The target is a volume per atom of 32.032 Å³ for Cd6TeSe5 (Cm), to within 0.040 Å³. The setting varied is biaxial strain in the (010) plane, and each run uses MACE-MPA-0 in MACE. Of all possible settings, only 0, +0.75, +1.5 and +2.25 % are covered by calculations.

The first run, at 0 %, gives 31.313 Å³.

It is known that stretching a crystal usually gives it more volume. With the current value too low, the next run uses +0.75 % and yields 31.552 Å³.

A straight line through the last two runs reaches the target at about +2.26 %. The nearest available setting is +2.25 %, which gives 32.056 Å³.

With that, the result lies within the tolerance, and the search stops after three runs.